### Finding the strain along [111] under uniaxial stress that gives CdTe (zinc blende) its desired transverse strain

The aim here is to find the strain along [111] under uniaxial stress at which CdTe (zinc blende) attains a transverse strain of -0.297 %, to within 0.030 %. The answer comes from calculations with r2SCAN+SOC, run in the unnamed code. Calculations are available only at the following settings: -1, -0.5, +0.5 and +1 %.

A first calculation at +0.5 % yields -0.146 %. It is well established that a crystal that is stretched in one direction usually shrinks across it. As the current result was too high, the setting +1 % was the sensible next choice, and it returned -0.287 %. That is close enough to the target of -0.297 %, so the search stops after two runs.